**Which biaxial strain in the (0001) plane gives C (P6_3/mmc) the wanted volume per atom**

The question was at which biaxial strain in the (0001) plane the volume per atom of C (P6_3/mmc) reached 8.314 Å³, within 0.030 Å³. We answered it with LDA calculations in CP2K. The available settings were -1.2, 0, +1.2 and +2.4 %. No others could be used.

The search began at +2.4 %, which gave 9.005 Å³.

The current value was too high. The next step followed from the fact that stretching a crystal usually gives it more volume. We chose +1.2 %. It gave 8.771 Å³.

Fitting a straight line to the last two points gave about -1.1 %. At -1.2 %, the nearest available setting, the value was 8.311 Å³.

This was within the tolerance. The search stopped.